Among 11 crystals that contain scandium, one with a maximum zone-centre phonon frequency without LO shift of 516.8 cm⁻¹ (tolerance 20.0 cm⁻¹) is sought. Candidates are calculated one after the other with SevenNet-0 in SevenNet.

Previous calculations have established the mean nearest-neighbour distance of each candidate. These values are collected here.

| candidate | structure | mean nearest-neighbour distance (Å) |
|---|---|---|
| ScAl2InO6 | P-3m1 | 1.9394 |
| ScGa2InS6 | R3 | 2.4635 |
| KScCuO3 | Imm2 | 2.0340 |
| ScCd2Ru | Heusler | 2.9117 |
| Li2ScVO4 | P2/m | 2.1013 |
| ScIrSi3 | I4mm | 2.4634 |
| YSc2AlO6 | R-3 | 2.0125 |
| Sc2InN3 | I4/mmm | 2.2596 |
| ScTaO4 | Cmc2_1 | 1.9742 |
| Sc2AlInO6 | R3 | 1.9965 |
| Sc3AlO6 | R3 | 1.9927 |

In earlier results for crystals that contain scandium, crystals with a larger mean nearest-neighbour distance were mostly found to have a lower maximum zone-centre phonon frequency without LO shift. This is taken into account when selecting the next candidate. A first calculation, for Sc2AlInO6, yields 628.6 cm⁻¹. Since the value is too high, the next candidate is Sc2InN3, with a larger mean nearest-neighbour distance of 2.2596 Å. Its result is 511.6 cm⁻¹. This crystal is the one sought, and the search ends with two runs in total.